For Si2N2O (Cmc2_1), the question was at which thickness of a film with (110) faces its electron affinity would equal 3.297 eV, within 0.020 eV. It was answered with RPBE calculations run in SIESTA. Relaxed structures were taken from prior PBE calculations. Runs were possible only at 4.7, 9.4, 14.2 and 18.9 Å.

The search began at 9.4 Å, which gave 2.957 eV. The result lay below the target, and a second point was needed to find the direction. At 14.2 Å the value was 2.893 eV.

Reversing direction, the next run was made at 4.7 Å, giving 3.294 eV. That value was close enough to 3.297 eV, and the search stopped there, having taken three runs.